The goal is a density of 8.186 g/cm³, within 0.200 g/cm³. We test 14 crystals that contain palladium one by one, using LDA in VASP. The known mean atomic masses of the candidates are as follows.

```
candidate  structure  mean atomic mass (u)
NiPdSi4       P4/mmm                 46.24
ZnPd3           R-3m                 96.16
LiPdSn2      Heusler                 87.69
CoPdO2          R-3m                 49.34
PdPt           Fd-3m                150.75
Pd2Si       P6_3/mmc                 80.31
Co2Pd      CdI2 type                 74.76
PdPtSe2          R3m                114.86
ZnPd3       P6_3/mmc                 96.16
ZnPdRuPb        P4mm                120.02
LiAuPd2      Heusler                104.19
PdPtSi2       Pmn2_1                 89.42
NiAuPdSn        P3m1                120.20
FePd6Sb       P4/mmm                102.02
```

Among crystals that contain palladium, those with a higher mean atomic mass mostly have a higher density, according to earlier results. The search uses this trend.

1. The search begins with ZnPd3 (P6_3/mmc), which gives 11.493 g/cm³.
2. This is too high, so a crystal with a lower mean atomic mass is next: Co2Pd, with 74.76 u. It gives 10.653 g/cm³.
3. Too high, so a crystal with a lower mean atomic mass is tried: CoPdO2, at 49.34 u, which gives 8.361 g/cm³.

This crystal matches the target of 8.186 g/cm³. No further candidates are needed.